Calculations with HSE06, carried out in the unnamed plane-wave code, are used to find the strain along [010] under uniaxial stress at which VPt (Pmma) has a uniaxial stress of -8.927 GPa, to within 0.800 GPa. At settings other than -1.6, -0.8, +0.8 and +1.6 %, no runs could be done.

The first run, at +1.6 %, gives 7.367 GPa. The current result is too high, and more stretching needs more tensile stress. This fixes the side on which the next setting is chosen. At -0.8 % the calculation gives -4.136 GPa.

Drawing a straight line through the two most recent results gives an estimate of about -1.80 %. At the nearest available setting, -1.6 %, the value is -8.670 GPa. This result is close enough to the target of -8.927 GPa, so the search stops here, after three runs in total.